Which of 11 crystals of space group R3 has a Debye temperature of 392.6 K, within 9.0 K? The search answers this by calculating one candidate at a time with PET-OMat-S in UPET.

Earlier calculations give the volume per atom for every candidate. They are listed below.

| candidate | volume per atom (Å³) |
|---|---|
| LaFe2SbO6 | 12.7 |
| VIn3O6 | 12.6 |
| ScBBi2O6 | 14.4 |
| Co3PdSi3Ge | 12.1 |
| Mg2NbAlS6 | 20.5 |
| ScAlGa3InN6 | 12.7 |
| MnFeCo6Si8 | 11.0 |
| Ti2FeNiO6 | 10.6 |
| NaFeSb2O6 | 14.0 |
| Co3PtSi3Ge | 12.2 |
| Co3NiSi3Ge | 11.4 |

For crystals of space group R3, earlier results link volume per atom and Debye temperature. A higher value of one mostly comes with a lower value of the other. The choice of candidates follows this.

1. The first candidate is Ti2FeNiO6. Its Debye temperature comes out as 548.9 K.
2. The result is too high. So the search turns to a larger volume per atom. The choice is ScBBi2O6, at 14.4 Å³. Its result is 292.1 K.
3. Too low a value calls for a smaller volume per atom. The next candidate is Co3PdSi3Ge, at 12.1 Å³. The result is 448.2 K.
4. The target is lower than this. A larger volume per atom is needed. NaFeSb2O6, with 14.0 Å³, yields 362.1 K.
5. The result is too low. So the search turns to a smaller volume per atom. The choice is LaFe2SbO6, at 12.7 Å³. Its result is 391.1 K.

This is within the tolerance. This crystal is the one sought.